We look for the share of Te replaced by Bi at which the lattice parameter c of HgZnTe2 (P-4m2) equals 6.3864 Å, allowing a tolerance of 0.0100 Å. The answer comes from calculations with PBEsol in VASP. The data set covers the settings 0, 6.25, 12.5 and 25 % and no others.

We begin at 0 %, where the calculation gives 6.3073 Å. Run one used an extreme setting and fell short of the target. With only one direction left to try, 12.5 % came next and gave 6.4228 Å. Drawing a straight line through the last two points gives about 8.6 % for the target. The nearest setting we can use is 6.25 %. It gives 6.3814 Å. This is within the tolerance, so the search ends here.